# Determination of the pressure that sets the volume per atom of Pd (fcc)

To find the pressure giving Pd (fcc) a volume per atom of 14.22 Å³ (tolerance 0.08 Å³), a series of GFN1-xTB calculations was run in tblite 0.8.0. Settings other than 0, 5, 10 and 20 GPa cannot be run.

Run 1 at 0 GPa gives 15.84 Å³. The current result is too high. Since pressure lowers the volume per atom, the next run uses 10 GPa, on the side this indicates. It gives 14.95 Å³. A linear estimate from the last two points puts the target near 18.2 GPa. The run at 20 GPa, the closest available setting, gives 14.27 Å³. This meets the target of 14.22 Å³ within the tolerance, and the search stops here.